Among 12 crystals that contain silicon, which one has a minimum direct gap of 1.15 eV to within 0.20 eV? We calculate the minimum direct gap with HSE06@PBE in GPAW 26.7.0, taking one candidate at a time. Before these calculations, the structures were relaxed with a different method, PBE. The mean atomic mass of each candidate is already known and is listed in the table below.

| candidate | structure | mean atomic mass (u) |
|---|---|---|
| In2Si2O7 | C2/m | 36.16 |
| SiSn | wurtzite | 73.40 |
| Cd2SiO4 | I4/mmm | 45.27 |
| SiGePb2C4 | P3m1 | 70.39 |
| Si3GeO8 | Immm | 23.74 |
| Si2Ge | I-4m2 | 42.93 |
| SiO2 | Fd-3m | 20.03 |
| Ge2SiN4 | Imma | 32.77 |
| Si2GeSnO8 | Pmmm | 31.29 |
| Hf3Si3N8 | Imm2 | 52.27 |
| HfSi2SnO8 | Pmmm | 40.11 |
| Si3GeSn2N8 | Pm | 36.17 |

We know from earlier results that, within crystals that contain silicon, a higher mean atomic mass usually comes with a smaller minimum direct gap, and we let this guide the choice. The first candidate is Si3GeO8. Its minimum direct gap is 5.50 eV. To bring the value down, the next candidate is SiGePb2C4, with a higher mean atomic mass, namely 70.39 u. Its result is 1.04 eV. The result agrees with the target within the tolerance, so the search ends with this crystal.